The aim is to find, among 11 crystals of space group R-3m, one with a volume per atom of 10.71 Å³, within 0.50 Å³. Candidates are calculated one after the other with MACE-MPA-0 in MACE 0.3.16. For each candidate, the mean atomic mass is known in advance. The table lists it.

```
candidate   mean atomic mass (u)
ZrTaSi2                    82.09
CaLu2ZrCu4                 91.93
Y4GaAgHg2                 116.80
Al3Cu4                     47.88
CaPbSe2                   101.31
Al2Ni3Cu3                  52.59
LaSiO                      61.00
Y4GaN5                     49.54
Hf2Mo3N5                   71.49
ZnHg                      132.99
Zr2Ti2CN3                  41.53
```

The choice of the next candidate follows a trend from earlier results for crystals of space group R-3m: where the mean atomic mass is higher, the volume per atom is mostly larger as well.

The first candidate is CaPbSe2. Its volume per atom comes out as 28.52 Å³. The value is too high. The candidate Zr2Ti2CN3 has a lower mean atomic mass, 41.53 u, and its result is 11.06 Å³. This matches 10.71 Å³ within the tolerance. The search ends here.